Picking a crystal from the crystals of the NiAs type by its maximum zone-centre phonon frequency without LO shift

Using PET-OMat-S in UPET, I compute the maximum zone-centre phonon frequency without LO shift of one candidate after another among 9 crystals of the NiAs type until one is at 102.59 cm⁻¹ to within 5.00 cm⁻¹. The volume per atom for every candidate is known from previous runs. Here they are:

```
candidate  volume per atom (Å³)
GaAs                     19.684
AuPb                     26.580
CoTe                     17.484
TaSb                     23.207
CrSb                     20.511
PtBi                     23.605
PbTe                     36.028
NiSe                     15.393
PtSn                     20.802
```

Previous results for crystals of the NiAs type link a larger volume per atom with a lower maximum zone-centre phonon frequency without LO shift in most cases, and I choose the next candidate with that in mind. I started with NiSe and got 221.49 cm⁻¹. Above target. Next candidate: AuPb, volume per atom 26.580 Å³, which is larger. It gives 101.88 cm⁻¹. This is within tolerance, so the search ends here after two runs.